Search over volume per atom for GaN (zinc blende). Target band gap: 3.12 eV ± 0.02 eV. Method B3LYP, program VASP. The grid of settings is fixed at 11.215, 11.444, 11.673 and 11.902 Å³, so every run has to use one of these.

At 11.215 Å³ the result is 3.58 eV. Run one sat at the edge of the available settings and came out too high. With one side left to search, 11.444 Å³ is next. Result: 3.40 eV.

The last two runs put the target at about 11.80 Å³ on a straight line. The closest setting, 11.902 Å³, gives 3.13 eV. Close enough to the target of 3.12 eV. Search finished.

For reference, the full sequence of runs is collected in the following table.

| volume per atom (Å³) | band gap (eV) |
|---|---|
| 11.215 | 3.58 |
| 11.444 | 3.40 |
| 11.902 | 3.13 |